Calculations with MACE-MPA-0 in MACE serve to locate the biaxial strain in the (001) plane at which NbWMo3 (Fmm2) reaches a volume per atom of 16.052 Å³, within 0.020 Å³. The available settings were limited to -1, 0, +1 and +2 %.

At 0 %, the first run yields 16.201 Å³. The value so far is too high. Since stretching a crystal usually gives it more volume, the next setting is -1 %, which gives 16.044 Å³. That result lies close enough to 16.052 Å³, so no further run is needed.